We want to know at which pressure the minimum optical phonon frequency of Cu2O (Pn-3m) comes to 50 cm⁻¹, allowing a deviation of 1 cm⁻¹. Calculations with PBEsol in VASP 6.6.1 give the answer. Keep in mind that the settings are fixed in advance. Only 0, 4, 8 and 16 GPa can be used.

The first run, at 0 GPa, gives 65 cm⁻¹. The first run was made at an extreme setting, and the result was above the target. This leaves settings on one side only. We therefore try 4 GPa next and obtain 61 cm⁻¹. The last two runs define a straight line, which crosses the target at about 15.0 GPa. At 16 GPa, the nearest available setting, the result is 50 cm⁻¹. With this result close enough to 50 cm⁻¹, the search ends after three runs.

Here is an overview of all the runs, given in the same order as they were made.

```
pressure (GPa)	min. optical phonon at Γ (cm⁻¹)
0	65
4	61
16	50
```